For Nb4Se3S (P-6m2), the aim is a maximum zone-centre phonon frequency without LO shift of 395 cm⁻¹, within 2 cm⁻¹, and the pressure needed for it is sought through calculations with r2SCAN in the unnamed plane-wave code. Runs could be performed at 0, 5, 10 and 15 GPa and at no other settings.

Starting at 0 GPa, the value obtained is 370 cm⁻¹. With the first run placed at the extreme end of the range and its result too low, the search could only move in one direction. 5 GPa was therefore tried next, giving 383 cm⁻¹. A straight line through the last two runs reaches the target at about 9.6 GPa. The nearest available setting is 10 GPa, which gives 396 cm⁻¹. The result falls within the tolerance, which concluded the search.

For reference, the following table gathers every run described above in the sequence in which it was made.

| pressure (GPa) | max. phonon at Γ, no LO shift (cm⁻¹) |
|---|---|
| 0 | 370 |
| 5 | 383 |
| 10 | 396 |